This search asks which share of Cd replaced by Mg gives ZnCdO2 (P3m1) a transverse speed of sound of 3.304 km/s, within 0.060 km/s. The calculations are done with SevenNet-0 in SevenNet. Runs can be done at 0, 33.3, 66.7 and 100 %, but not at any setting in between or beyond.

The first run, at 33.3 %, gives 2.430 km/s.

The value is below the target, but one run alone cannot tell us which way to move. A second run at 66.7 % gives 2.807 km/s.

The change helped, just not enough, so we push on to 100 %. The result there is 3.276 km/s.

This lies within the tolerance, and we stop here after three runs.